### Data for crystals that contain selenium: locating a given effective hole mass

Calculations with PBE+D2 in Quantum ESPRESSO 7.5 are used to find, among 8 crystals that contain selenium, one whose effective hole mass is 0.908 mₑ within 0.020 mₑ. Candidates are taken one at a time. The geometries were taken from an earlier relaxation with PBE+D3(BJ). For each candidate, the minimum direct gap is already known from previous calculations and is tabulated below.

```
candidate	structure	minimum direct gap (eV)
MoSe2	P6_3/mmc	1.5
GaIn3Se3S	P3m1	0.5
GaInSe2	R3m	0.3
ScSbTeSe2	R3m	0.6
In4Se3S	P3m1	0.4
In2SeS	P-3m1	0.6
Ga4Se3S	P3m1	0.9
Al4Se3S	P3m1	2.2
```

The choice is guided by earlier results for crystals that contain selenium: within that group, those with a larger minimum direct gap mostly show a larger effective hole mass.

First, GaInSe2 is calculated, giving an effective hole mass of 0.121 mₑ.

This is too low, so the next candidate has a larger minimum direct gap: MoSe2, with 1.5 eV. It gives 0.908 mₑ.

This crystal matches the target within the tolerance and is the one sought.